I ran MACE-MPA-0 in MACE 0.3.16 to find the biaxial strain in the (001) plane at which Hf2VWO8 (C2/m) reaches a density of 8.22 g/cm³. The tolerance was 0.01 g/cm³. The settings available to me are -3, -2, -1 and 0 %, and nothing in between.

The first run, at 0 %, gives 8.11 g/cm³. Right now the value is too low. Since stretching a crystal usually lowers its density, I moved to -2 %. The value there is 8.22 g/cm³. So the answer is -2 %, where the result is 8.22 g/cm³. The search took two runs.